We want to find the pressure at which Ba2Au3Sb3O8 (R32) has a lattice parameter c of 10.98 Å, give or take 0.01 Å. To do so, we run calculations with PW91 in SIESTA. It helps to keep in mind that the calculations cover just 0, 2.5, 5 and 7.5 GPa, and nothing beyond these settings.

The first run, at 0 GPa, gives 11.21 Å.

The value so far is too high. Since pressure usually shortens the lattice parameters, the next setting to try is 2.5 GPa, on the side this points to. It gives 11.12 Å.

A linear estimate from the last two runs puts the target near 6.4 GPa. The nearest setting we can use is 7.5 GPa, and it yields 10.97 Å.

With this, the target of 10.98 Å is met within the tolerance, and no further runs are needed.